For SrTi2PbO6 (P4/mmm), the biaxial strain in the (001) plane is sought that gives a density of 6.621 g/cm³ to within 0.020 g/cm³. Each setting is evaluated with r2SCAN in the unnamed code. Calculations are available only at -2, -1, 0, +1 and +2 %, so the question can be answered only for these settings.

A first calculation is made at 0 % and gives 6.701 g/cm³.

Given that stretching a crystal usually lowers its density, and that the present value is too high, the setting +2 % follows. Its result is 6.527 g/cm³.

A linear estimate based on the last two results gives about +0.9 %. At +1 %, the nearest available setting, the value is 6.614 g/cm³.

The result is close enough to the target value of 6.621 g/cm³, so the search ends after three runs.

Listed in the table that follows are all of the runs discussed above, from first to last.

| strain (%) | density (g/cm³) |
|---|---|
| 0 | 6.701 |
| 2 | 6.527 |
| 1 | 6.614 |